Goal: find the share of In replaced by Ga that gives AlIn3SbP3 (Cm) a density of 4.16 g/cm³, to within 0.02 g/cm³. Method: AM05 in SIESTA. The setting is limited to a fixed set. It can take 0, 16.7, 66.7, 83.3 and 100 %, and nothing in between.

The first run is at 16.7 %. It gives 4.50 g/cm³. This is too high. One run does not show which way to go. So a second run is made at 66.7 %. It gives 4.30 g/cm³. The value moved the right way. It is still short of the target. At 83.3 %, further on, it is 4.22 g/cm³. From the last two runs, a linear estimate gives about 96 %. The closest setting we can use is 100 %. This gives 4.13 g/cm³. We stop here with no setting found. The results for 83.3 % and 100 % lie on either side of 4.16 g/cm³, and no setting lies between them. Both miss the tolerance. The closest result is 4.13 g/cm³, from 100 %. The target would be reached at about 94 % on a straight line.